At which biaxial strain in the (0001) plane does the in-plane stress of Cd4Te3Se (P3m1) come to 0.99 GPa, within 0.10 GPa? This is determined with PBE in VASP. Calculations are available for -2, -1, +1 and +2 % only.

The search is started at −1 %, which gives −0.68 GPa. It is known that more stretching needs more tensile stress. As the current value is too low, +1 % is run next and gives 0.65 GPa.

The direction was correct, though the target was not yet reached. At +2 %, further along, 1.26 GPa is obtained. The target of 0.99 GPa falls between the results for +1 % and +2 %, which are adjacent settings, yet neither result is within the tolerance. +2 % comes closest, at 1.26 GPa. A straight line between the two results gives about +1.6 %.

The runs are summarised in the following table, in the order in which they were carried out.

```json
[
  {"strain (%)": -1, "in-plane stress (GPa)": -0.68},
  {"strain (%)": 1, "in-plane stress (GPa)": 0.65},
  {"strain (%)": 2, "in-plane stress (GPa)": 1.26}
]
```